### Point defects in crystals that contain gold: matching a target change in volume per atom

The task is to find which of 10 point defects in crystals that contain gold has a change in volume per atom of −2.1 %, within 0.1 %. The change in volume per atom is calculated for one candidate at a time, with HISS in the unnamed code. Each candidate already has a calculated distance to the site's neighbours. The values are as follows.

| candidate | crystal structure | defect | mean distance to neighbours (Å) |
|---|---|---|---|
| Ta3Au | Pm-3n | W-doped, cell of 32 atoms | 2.999 |
| Zn5Au | P-62m | 3.33% Al | 2.762 |
| K2AuBr4 | P4/mmm | Rb-doped, cell of 28 atoms | 3.507 |
| AgAu3 | I4/mmm | Li-doped, cell of 32 atoms | 2.884 |
| AuSn | NiAs type | Ru-doped, cell of 32 atoms | 2.719 |
| Ti3Au | Pm-3n | Hf-doped, cell of 32 atoms | 2.986 |
| Au2PdSn3 | R-3c | 16.7% Ga | 2.689 |
| Au5Sn | R32 | Re-doped, cell of 24 atoms | 2.858 |
| Cu3Au | Cu3Au type | Pd-doped, cell of 32 atoms | 2.639 |
| CaAl8Au4Si | P4mm | Pt-doped, cell of 28 atoms | 2.496 |

Earlier results for point defects in crystals that contain gold show a trend. Those with a larger distance to the site's neighbours mostly have a larger change in volume per atom. This guides the choice. The rule applies only to point defects in crystals that contain gold.

First candidate: Rb-doped K2AuBr4. The calculation gives 1.3 %.

That is too high. The next candidate has a smaller distance to the site's neighbours. It is Re-doped Au5Sn, with a distance to the site's neighbours of 2.858 Å. It gives −2.1 %.

It matches the target of −2.1 %. The search stops after two runs.